### A wanted density within a set of crystals that contain magnesium

Which of these 8 crystals that contain magnesium has a density of 5.94 g/cm³, within 0.08 g/cm³? We calculate the density with SevenNet-l3i5 in SevenNet 0.13.0, one candidate at a time. For every candidate we already know the mean atomic mass, as the following table shows.

| candidate | structure | mean atomic mass (u) |
|---|---|---|
| Mg4TeSeS2 | P3m1 | 46 |
| Mg2Cd2TeSe3 | Pmm2 | 80 |
| MgTe | P6_3mc | 76 |
| MgPbSeS | R3m | 86 |
| MgZnCd2O4 | Amm2 | 47 |
| MgO | rock salt | 20 |
| MgCu3S4 | P4mm | 43 |
| Mg2Sc3AlO8 | R-3m | 24 |

The search is guided by a trend seen in earlier results for crystals that contain magnesium, where a higher mean atomic mass mostly goes with a higher density.

The search starts at MgCu3S4, and the density we obtain is 3.94 g/cm³.

We fell short, so next comes MgPbSeS, whose mean atomic mass of 86 u is higher. Its result is 5.91 g/cm³.

So this crystal fits the target within the tolerance, and we stop here.